### Choice of share of S replaced by Te for a target transverse speed of sound of PbS (rock salt)

The aim is to find the share of S replaced by Te at which the transverse speed of sound of PbS (rock salt) reaches 1.865 km/s, within 0.010 km/s. Calculations with rev-vdW-DF2 in CP2K are used. The available settings are limited to 0, 25, 50, 75 and 100 %.

The first run, at 25 %, gives 1.940 km/s. Too high, and the direction is not yet known. A probe at 0 % gives 2.045 km/s.

A straight line through the last two runs reaches the target at about 43 %. The nearest available setting, 50 %, gives 1.864 km/s. This lies within the tolerance, and the search is complete.